Problem: find a crystal among 13 crystals of space group P1 with a volume per atom of 30.9 Å³, within 0.9 Å³. Method: calculate the volume per atom with PBE in VASP 6.6.1, candidate by candidate.

We already know the mean atomic mass of each candidate. The values are these:

```
candidate  mean atomic mass (u)
PbBiCl5                   84.78
Al2Cl                     29.80
Al2Cu                     39.17
Si5C19                    15.36
GaP2                      43.89
Al8O11                    20.62
Ta9Al                    165.55
LiTbH4                    28.32
Mg3ZnS4                   33.32
Zn3CdTe4                 102.37
OsH2                      64.08
SnF                       68.85
In2SbSe3                  98.05
```

In crystals of space group P1, as earlier results show, the volume per atom is mostly larger where the mean atomic mass is higher. This points to which candidate to take.

1. Our first choice is Mg3ZnS4, and its volume per atom is 17.6 Å³.
2. To bring the value up, we pick a crystal whose mean atomic mass is higher: In2SbSe3, at 98.05 u. The result is 26.5 Å³.
3. Too low. A higher mean atomic mass should help, so the next candidate is Zn3CdTe4, with a mean atomic mass of 102.37 u. It gives 31.2 Å³.

This is the crystal we were looking for, so the search ends here.